Calculations with r2SCAN, performed with VASP 6.6.1, are used to establish at which strain along [001] under uniaxial stress the volume per atom of NiPt3Si3Ge (Pm) comes to 14.81 Å³ within 0.01 Å³. The settings open to calculation are restricted to 0, +1, +2 and +3 %.

A value of 14.65 Å³ results from the first run, at 0 %.

Because the current result is too low and stretching a crystal usually gives it more volume, the search proceeds to +1 %. The value found there is 14.71 Å³.

A linear estimate from the last two runs places the target at about +2.7 %. The run is therefore made at +3 %, the nearest available setting, and yields 14.81 Å³.

The tolerance is thereby met, and no further runs are needed.